**Thickness of a film with (0001) faces needed for a given electron affinity in SiO2 (P3_121)**

At what thickness of a film with (0001) faces does the electron affinity of SiO2 (P3_121) come to 4.76 eV, within a tolerance of 0.01 eV? Calculations with PBE in SIESTA 5.4.2 are used to find out. Calculations for this entry are available only at 5.5, 9.1, 12.7 and 16.4 Å.

Starting at 5.5 Å, the calculation gives 4.85 eV. Too high at the extreme setting, so the next run moves inward. At 12.7 Å the result is 4.68 eV. The results at 5.5 Å and 12.7 Å enclose the target. The run at 9.1 Å, which lies between them, comes out at 4.75 eV. The result lies within the allowed deviation from the target, so the search ends after three runs.